Which of 11 films that contain germanium has an ionisation energy of 5.371 eV, within 0.100 eV? We calculated the ionisation energy for one candidate at a time with PBEsol in the unnamed plane-wave code.

For each candidate, the band gap from earlier calculations is as follows:

| candidate | crystal structure | film | band gap (eV) |
|---|---|---|---|
| CdGeAs2(110) | I-42d | 8.4 Å | 0.560 |
| GeSnTe2(11-20) | R3m | 8.6 Å | 0.453 |
| HfGeO4(101) | I4_1/a | 8.8 Å | 3.319 |
| ZnBeGeSnP4(100) | I-4 | 8.1 Å | 0.679 |
| ThGeO4(001) | I4_1/a | 8.6 Å | 3.770 |
| Ca2Ge3O8(110) | C2/m | 15.4 Å | 3.018 |
| Si3Ge2SnC2(11-20) | P3m1 | 3.6 Å | 0.936 |
| LaTaSiGeO8(100) | I-4m2 | 3.5 Å | 1.996 |
| Si2GeC(100) | Pmn2_1 | 6.8 Å | 0.343 |
| TiGeO4(010) | Cmmm | 9.6 Å | 0.775 |
| GeO2(100) | rutile | 6.6 Å | 2.402 |

Earlier results for films that contain germanium suggest that the ionisation energy is mostly higher where the band gap is larger, and the search uses this as a guide.

First up is ZnBeGeSnP4(100): its ionisation energy comes out at 4.979 eV. The result is below the target, so we moved to Si3Ge2SnC2(11-20), whose band gap is larger at 0.936 eV. It gives 4.995 eV. Too low. A larger band gap should help, so LaTaSiGeO8(100) (1.996 eV) comes next, giving 6.746 eV. The closest result was 4.995 eV, obtained for Si3Ge2SnC2(11-20). That is not close enough, as the results and the guiding rule indicate a band gap between 0.936 eV and 1.996 eV, and no candidate left untried lies in that range. The search therefore closes without a result.